Using biaxial strain in the (0001) plane to steer GaBN2 (P3m1) toward a chosen maximum zone-centre phonon frequency without LO shift

We look for the biaxial strain in the (0001) plane that brings the maximum zone-centre phonon frequency without LO shift of GaBN2 (P3m1) to 1046.26 cm⁻¹, within 0.90 cm⁻¹, calculating each setting with PBEsol in VASP. We can only run the calculations at -2, -1, 0, +1 and +2 %.

The search opens with a run at 0 %, which gives 1050.02 cm⁻¹.

That is too high. One run does not show which way to go, so a second run follows at +1 %. It gives 1046.09 cm⁻¹.

That is within the tolerance, and the search ends after two runs.

The runs, interpolated, would give exactly 1046.26 cm⁻¹ at about +0.96 %.